# Picking a crystal with a set formation energy from crystals that contain copper

Here the task is to pick, out of 10 crystals that contain copper, one whose formation energy is -0.30 eV/atom, within 0.07 eV/atom. Each candidate is run separately with r2SCAN in the unnamed plane-wave code.

For each candidate, the mean nearest-neighbour distance is available from earlier calculations:

| candidate | mean nearest-neighbour distance (Å) |
|---|---|
| TaAl5CuW (P4/mmm) | 2.67 |
| Cu2AgSn (Amm2) | 2.69 |
| AlInCu2O4 (C2/m) | 1.89 |
| ZnCu2O4 (I4_1/amd) | 1.85 |
| TiCuRuW (P4mm) | 2.59 |
| Sr3Cu2PbO6 (C2) | 2.14 |
| AlCuS2 (P6_3/mmc) | 2.20 |
| Nb3Cu2 (I4/mmm) | 2.68 |
| Cu2HgSnSe4 (I-42m) | 2.47 |
| Cu2AgPt (I4/mmm) | 2.64 |

Earlier results for crystals that contain copper show that those with a larger mean nearest-neighbour distance mostly have a higher formation energy, which helps guide the choice.

First up is Cu2AgPt, which gives -0.06 eV/atom.

Too high. Moving to a smaller mean nearest-neighbour distance, the next candidate is TiCuRuW at 2.59 Å, giving -0.11 eV/atom.

To bring the value down, Cu2HgSnSe4 is next, as its mean nearest-neighbour distance is smaller (2.47 Å). The result is -0.33 eV/atom.

With that, the search is over, since this crystal meets the target within tolerance.